Which of 11 crystals that contain bismuth reaches a maximum zone-centre phonon frequency without LO shift of 755.6 cm⁻¹, to within 30.0 cm⁻¹? Candidates are calculated in turn with MACE-MPA-0 in MACE. For all candidates, the mean atomic mass is available beforehand:

```
candidate,structure,mean atomic mass (u)
ScBiO3,I4/mcm,60
Ga12BiSb4AsP6,Cm,75
Ge2Bi2Se5,Cm,106
Nb2Cd3Bi4,P-43m,151
NaTa2BiO6,Fm-3m,69
CuAgBi2O4,P-6m2,82
NaTi2BiO6,P4mm,42
SrPbBi4O8,Amm2,90
Li2TaBiN4,C2/m,57
Ba3Sr2Bi3,P-4m2,152
Al3BiO6,Cm,39
```

The choice is guided by earlier results for crystals that contain bismuth: in these, a higher mean atomic mass mostly comes with a lower maximum zone-centre phonon frequency without LO shift. Calculation starts with CuAgBi2O4, whose maximum zone-centre phonon frequency without LO shift comes out at 586.6 cm⁻¹. The value is too low, which points to a lower mean atomic mass. The next candidate, Li2TaBiN4 at 57 u, gives 593.6 cm⁻¹. With the result below the target, the search moves to a lower mean atomic mass and takes Al3BiO6 (39 u), which gives 750.6 cm⁻¹. This is the crystal that matches 755.6 cm⁻¹, found after three runs.